Which of 12 crystals of space group R3m has a volume per atom of 18.5 Å³, within 0.5 Å³? The volume per atom is calculated for one candidate at a time, with r2SCAN+rVV10 in the unnamed plane-wave code.

The mean atomic mass is already known for each candidate and is listed below.

| candidate | mean atomic mass (u) |
|---|---|
| TaSnPbC | 129.72 |
| Zn4CdSe2S3 | 62.81 |
| HfSiSnC | 84.32 |
| CuGeAsTe | 84.67 |
| Nb4CrCN4 | 49.17 |
| Si4Ge4Sn3C3 | 56.79 |
| Zr3Si4Ge4C3 | 50.90 |
| InS | 73.44 |
| ReTeS | 115.29 |
| Zn2AsBr | 71.40 |
| SnPbTeSe2 | 122.29 |
| ZnCdO2 | 52.45 |

Since earlier results for crystals of space group R3m show that a higher mean atomic mass mostly comes with a larger volume per atom, the candidates are chosen with this in mind.

The first candidate is SnPbTeSe2, and its volume per atom comes out as 29.2 Å³.

The value is above the target, which points to a lower mean atomic mass. Accordingly, Zn2AsBr (mean atomic mass 71.40 u) is calculated and gives 24.8 Å³.

The result exceeds the target. The next candidate therefore has a lower mean atomic mass: Nb4CrCN4 (49.17 u), which gives 10.5 Å³.

According to a straight line through the last two points, the target lies at a mean atomic mass of about 61.61 u. The remaining candidate closest to this is Zn4CdSe2S3 (62.81 u), giving 21.6 Å³.

A straight line through the last two results puts the target at a mean atomic mass of about 59.00 u. Of the remaining candidates, Si4Ge4Sn3C3 comes nearest (56.79 u), and it gives 18.3 Å³.

This agrees with the target of 18.5 Å³ within the tolerance, which identifies the crystal sought after five runs.